### Adjustment of pressure to reach a chosen density for PbSb2O6 (P-31m)

The question addressed here is at which pressure the density of PbSb2O6 (P-31m) equals 7.02 g/cm³ to within 0.02 g/cm³. Calculations with r2SCAN in VASP 6.6.1 are used to answer it. The available runs are restricted to the settings 0, 2.5, 5 and 7.5 GPa.

Starting at 7.5 GPa, the calculation returns 7.34 g/cm³. As the current value is too high and pressure raises the density, the search moves to 5 GPa. The result there is 7.19 g/cm³. The last two results, joined by a straight line, reach the target at roughly 2.2 GPa. At 2.5 GPa, the nearest available setting, the result is 7.03 g/cm³. This lies within the tolerance, and the search is complete after three runs.